We search for the thickness of a film with (11-20) faces at which the mean nearest-neighbour distance of MgS2 (R-3m) reaches 2.259 Å within 0.001 Å, using PBE calculations in the unnamed plane-wave code. The available settings are limited to 4, 10, 15.9 and 21.9 Å.

We start at 10 Å and obtain 2.251 Å.
The value falls short of the target. To find the direction, we run a second calculation at 21.9 Å, which gives 2.262 Å.
Since the results at 10 Å and 21.9 Å bracket the target, we calculate at 15.9 Å in between and obtain 2.259 Å.
This satisfies the tolerance, and the search concludes.